Which of 11 sheets that contain zirconium has an ionisation energy of 8.1 eV, within 0.1 eV? Calculations with optB88-vdW in CP2K 2026.2 answer this, one candidate at a time.

The band gap of each candidate is already known from earlier calculations and is listed in the following table.

| candidate | form | band gap (eV) |
|---|---|---|
| ZrSe2 | single layer | 0.5 |
| ZrNCl | single layer | 1.9 |
| ZrSnS4 | single layer | 0.2 |
| ZrHf2S6 | 2 layers | 1.2 |
| ZrS2 | single layer | 1.2 |
| Zr2PtSnS8 | single layer | 0.9 |
| ZrHf4TiS12 | single layer | 0.9 |
| ZrHfSnSeS5 | single layer | 0.8 |
| ZrHfSe2S2 | single layer | 0.8 |
| Zr2HfTiSe8 | single layer | 0.2 |
| ZrO2 | single layer | 4.4 |

Previous calculations on sheets that contain zirconium indicate that the ionisation energy is mostly higher where the band gap is larger. This relation, limited to sheets that contain zirconium, is used to choose the next candidate.

A first calculation, for ZrHf2S6, gives 6.8 eV. Since the result falls short of the target, we turn to a larger band gap and take ZrO2, with 4.4 eV, which gives 8.1 eV. This is the crystal that was sought, and the search ends here.